**Screening crystals that contain scandium for a chosen elastic constant C11**

We have 8 crystals that contain scandium, and we want the one whose elastic constant C11 comes to 458.0 GPa, give or take 10.0 GPa. Each candidate gets its own PET-OMAD-S calculation in UPET.

Here is the formation energy for each candidate, known from earlier calculations:

```json
[
  {"candidate": "La2Sc2Si3", "structure": "P-6m2", "formation energy (eV/atom)": -0.3482},
  {"candidate": "Sc3ZrN4", "structure": "Pm-3m", "formation energy (eV/atom)": -2.1108},
  {"candidate": "ScAl2GaN4", "structure": "P3m1", "formation energy (eV/atom)": -1.2825},
  {"candidate": "ScCdPS", "structure": "R3m", "formation energy (eV/atom)": -0.8338},
  {"candidate": "CsSc2AsC", "structure": "P4mm", "formation energy (eV/atom)": -0.4483},
  {"candidate": "Sc2GaN3", "structure": "P-3m1", "formation energy (eV/atom)": -1.4402},
  {"candidate": "Sc2Al2GaN5", "structure": "R3m", "formation energy (eV/atom)": -1.3232},
  {"candidate": "ScAl2InN4", "structure": "P3m1", "formation energy (eV/atom)": -1.0971}
]
```

Earlier results for crystals that contain scandium show that those with a higher formation energy mostly have a lower elastic constant C11, and we use this to guide the choice.

1. Our first choice is La2Sc2Si3, and we get 62.7 GPa.
2. As the result falls short of the target, Sc3ZrN4, with a lower formation energy of -2.1108 eV/atom, is calculated next and gives 454.0 GPa.

This result is close enough to 458.0 GPa, which makes it the crystal we were after.